Screening crystals of space group R3 for a target minimum optical phonon frequency

To find which of 12 crystals of space group R3 reaches a minimum optical phonon frequency of 127.0 cm⁻¹ within 4.0 cm⁻¹, candidates are calculated in turn with PBEsol in VASP.

For each candidate, the bulk modulus has been computed before. The following table lists these values.

```
candidate   bulk modulus (GPa)
Al2GaInSe6                74.2
CaZn5O6                  124.1
Sc2TiBiO6                151.9
LaSc2BiO6                127.0
MgZnSi2O6                201.7
Na2NbBiO6                126.0
Sc2GaInS6                 85.1
Co3PdSi4                 223.6
Al2Ga3InN6               181.9
Co4Si3Ge                 226.7
In3BiO6                  145.6
Sc2AlInO6                189.9
```

Among crystals of space group R3, a higher bulk modulus has mostly gone together with a higher minimum optical phonon frequency in earlier results, and the search uses this as a guide.

The first calculation, for Na2NbBiO6, yields a minimum optical phonon frequency of 58.0 cm⁻¹. The result lies below the target, so the next choice is Co3PdSi4, with a higher bulk modulus of 223.6 GPa. This gives 142.7 cm⁻¹. A straight line through the last two results puts the target at a bulk modulus of about 205.5 GPa. Of the crystals left, MgZnSi2O6 comes nearest (201.7 GPa), and it gives 154.2 cm⁻¹. Against the rule of thumb, MgZnSi2O6 gave a value further from the target. The bulk modulus alone does not decide the outcome, and the search goes on. To bring the value down toward the target, we move to a lower bulk modulus with Al2Ga3InN6, whose bulk modulus is 181.9 GPa. Its result is 126.6 cm⁻¹. That value is close enough to the target of 127.0 cm⁻¹, so this crystal is the one sought.